I want to know at which share of Cu replaced by Pt the longitudinal speed of sound of Cu (fcc) reaches 4.600 km/s, within 0.040 km/s. I answer this with PBEsol calculations in GPAW. The available runs cover 0, 25, 50 and 75 % and nothing in between.

At 75 % the result is 4.381 km/s. My first run used a setting at one end of the available range, and the value came out too low. That left only the settings on one side. I ran 50 % next, and it gave 4.423 km/s.

The last step went the right way but not far enough, so I go further, to 25 %. It gives 4.618 km/s. This lies close enough to the target of 4.600 km/s, and I stopped after three runs.